A screen of crystals of four elements by minimum direct gap

Among 11 crystals of four elements, we look for one with a minimum direct gap of 2.28 eV, within 0.10 eV, calculating each candidate separately with vdW-DF2 in SIESTA.

For each candidate, the volume per atom is already available from earlier calculations.

```json
[
  {"candidate": "Li2ZnCdF6", "structure": "R3", "volume per atom (Å³)": 11.7},
  {"candidate": "NaCNO", "structure": "R3m", "volume per atom (Å³)": 14.3},
  {"candidate": "RbKMg2F6", "structure": "Fm-3m", "volume per atom (Å³)": 14.1},
  {"candidate": "Zn3CdSe2S2", "structure": "P3m1", "volume per atom (Å³)": 24.7},
  {"candidate": "RbKZn2F6", "structure": "Fm-3m", "volume per atom (Å³)": 14.9},
  {"candidate": "HfTi2GeO8", "structure": "Cm", "volume per atom (Å³)": 12.9},
  {"candidate": "Ca6Sb3Br2Cl", "structure": "P31m", "volume per atom (Å³)": 37.4},
  {"candidate": "ZrHfPb2O6", "structure": "Cm", "volume per atom (Å³)": 15.6},
  {"candidate": "Ba3Ti2SnO9", "structure": "Pmm2", "volume per atom (Å³)": 14.7},
  {"candidate": "Sr2ZrHfO6", "structure": "Pmna", "volume per atom (Å³)": 14.7},
  {"candidate": "Ba2TaBiO6", "structure": "Pmm2", "volume per atom (Å³)": 19.0}
]
```

The choice here is guided by earlier results for crystals of four elements: a larger volume per atom mostly comes with a smaller minimum direct gap.

The search begins with NaCNO. Its minimum direct gap is 4.36 eV. Too high. A larger volume per atom should help, so Ba2TaBiO6 (19.0 Å³) comes next and yields 2.25 eV. That matches the target of 2.28 eV, so this is the crystal that was sought.